BN (R3m): solving for the pressure at a wanted lattice parameter c

Question: at what pressure does the lattice parameter c of BN (R3m) reach 9.3774 Å, within 0.0300 Å? I answered this with r2SCAN+rVV10 calculations in VASP. Only 0, 1.5, 3 and 4.5 GPa can be run, and nothing in between.

A first run at 3 GPa yields 9.1703 Å.

The value so far is too low. Since pressure usually shortens the lattice parameters, the next setting to try is 1.5 GPa, which gives 9.3871 Å.

This meets the target within the tolerance. Total: two runs.

For exactly 9.3774 Å, interpolation between the runs gives about 1.57 GPa.